Screening crystals that contain fluorine for a target band gap

Target: a band gap of 11.50 eV within 0.20 eV, among 12 crystals that contain fluorine. Each candidate is calculated in turn with G0W0@LDA in ABINIT 10.8.3. Geometries come from a prior relaxation with PBE. The table gives the mean atomic mass, already known, for every candidate.

```
candidate                  mean atomic mass (u)
ScHF2 (P4/mmm)                            20.99
CaF2 (fluorite)                           26.02
RbF (rock salt)                           52.23
LiF (rock salt)                           12.97
NaMgF3 (cubic perovskite)                 20.86
YHF2 (P4/mmm)                             31.98
CdPbF4 (P4/mmm)                           65.93
MgF2 (rutile)                             20.77
CsMgF3 (cubic perovskite)                 42.84
CaLiF3 (cubic perovskite)                 20.80
CdF2 (fluorite)                           50.14
KMgF3 (cubic perovskite)                  24.08
```

In earlier results for crystals that contain fluorine, the band gap is mostly smaller where the mean atomic mass is higher. Candidates are chosen accordingly. For CaF2, the first candidate, the band gap is 10.75 eV. This is too low, so a crystal with a lower mean atomic mass comes next: ScHF2, with 20.99 u. It gives 6.81 eV. The result for ScHF2 moved away from the target, against the rule of thumb, so mean atomic mass is not all that counts. The search goes on. Since the value is too low, the search moves to a lower mean atomic mass: LiF (12.97 u), giving 13.57 eV. A straight line through the last two points calls for a mean atomic mass of about 15.43 u. MgF2, whose mean atomic mass is 20.77 u, comes nearest and gives 11.48 eV. This crystal meets the target 11.50 eV within the tolerance and ends the search after four runs.